Candidates: 16 films that contain tellurium. The surface energy of each is calculated in turn with PET-MAD-S 1.6 in UPET 0.3.1 until one reaches 1.15 J/m² within 0.04 J/m². Mean nearest-neighbour distance for each candidate, from earlier calculations:

| candidate | crystal structure | film | mean nearest-neighbour distance (Å) |
|---|---|---|---|
| YTeF(100) | P4/nmm | 12.2 Å | 2.55 |
| TaNbTeC(100) | Imm2 | 8.0 Å | 2.30 |
| Rh3Te4(001) | C2/m | 11.8 Å | 2.59 |
| MgTe(11-20) | NiAs type | 12.5 Å | 2.87 |
| SnPb4Te5(11-20) | R-3m | 4.5 Å | 3.01 |
| Cd6TeS5(100) | C2 | 6.3 Å | 2.51 |
| CdHg2Te2S(11-20) | P3m1 | 9.1 Å | 2.65 |
| ZnTe(110) | zinc blende | 19.3 Å | 2.62 |
| Cd3Te2Se(11-20) | P3m1 | 6.9 Å | 2.70 |
| Sn4PbTe5(110) | I4/mmm | 6.4 Å | 2.92 |
| K2SiPbTe4(010) | C2/m | 8.4 Å | 2.86 |
| Sc2GeTe4(100) | I-4m2 | 8.8 Å | 2.81 |
| ZnHgTeSe(11-20) | P3m1 | 12.9 Å | 2.53 |
| Cd2TeS(11-20) | R3m | 8.7 Å | 2.58 |
| SnPb2TeSe2(010) | Imm2 | 6.2 Å | 2.82 |
| ReTeS(001) | F-43m | 15.1 Å | 2.46 |

The choice of candidate follows a trend seen in earlier results for films that contain tellurium. There, a larger mean nearest-neighbour distance mostly comes with a lower surface energy.

The first candidate is Cd3Te2Se(11-20), with a surface energy of 0.32 J/m². Since the value falls short of the target, TaNbTeC(100) is chosen next for its smaller mean nearest-neighbour distance of 2.30 Å. Result: 1.16 J/m². This crystal is the one sought. The search is complete.